Adjusting the pressure to give ZnAlGaSe4 (I-4) a chosen birefringence

The aim is a birefringence of 0.0293 for ZnAlGaSe4 (I-4), within 0.0004, by changing the pressure. Each setting was calculated with r2SCAN, using the unnamed plane-wave code. Keep in mind that we can only run the calculations at 0, 0.5, 1 and 2 GPa, so the answer has to be one of those settings.

Starting at 0 GPa, the value is 0.0312.

Starting at an extreme setting has a useful consequence here: the value was too high, so every remaining candidate lies on the same side. The next run used 1 GPa and returned 0.0270.

Drawing a straight line through the last two results puts the target at roughly 0.45 GPa. The closest setting I could use is 0.5 GPa, and it gives 0.0293.

That is within the tolerance, so the search stops here.